**Finding the biaxial strain in the (001) plane that sets the band gap of K3TaNb2O9 (Cm)**

At which biaxial strain in the (001) plane does the band gap of K3TaNb2O9 (Cm) reach 2.29 eV, within 0.01 eV? We answer this with PBE calculations in CP2K 2026.2. Before the calculations, the structures were relaxed with PBEsol. Calculations exist for 0, +1, +2 and +3 % and for no other settings.

First run: +2 %, giving 2.14 eV.

This is too low. One run does not show which way to go, so we try +3 %. It gives 2.29 eV. That is close enough to 2.29 eV. The search stops after two runs.